A search was made among 11 crystals of three elements for an elastic constant C13 of 43.98 GPa, within 2.00 GPa, with each candidate calculated in turn using PBEsol+D3 in SIESTA 5.4.2. For each candidate, the mean nearest-neighbour distance obtained in earlier calculations is listed in the table that follows.

| candidate | structure | mean nearest-neighbour distance (Å) |
|---|---|---|
| Mg3Te2S | I-4m2 | 2.618 |
| Rb4HCl3 | P4/mmm | 3.154 |
| AlAgO2 | I-42d | 1.918 |
| In2TeSe | R3m | 2.740 |
| MgGeN2 | R-3m | 2.085 |
| Ca2AsBr | R-3m | 2.918 |
| GaIn3Te4 | P3m1 | 2.739 |
| MgGeN2 | P3m1 | 1.885 |
| P2Te2Se | R-3m | 2.710 |
| AlAgS2 | I-42d | 2.316 |
| Ga2TeSe | R3m | 2.500 |

Earlier work on crystals of three elements had shown a general tendency for a larger mean nearest-neighbour distance to accompany a lower elastic constant C13, and the search followed this tendency.

Starting with P2Te2Se, the calculation gave 29.36 GPa.

The value lay below the target, so the search moved to a smaller mean nearest-neighbour distance. For Mg3Te2S, with 2.618 Å, the calculation gave 43.29 GPa.

The search concluded with Mg3Te2S, whose value of 43.29 GPa met the target.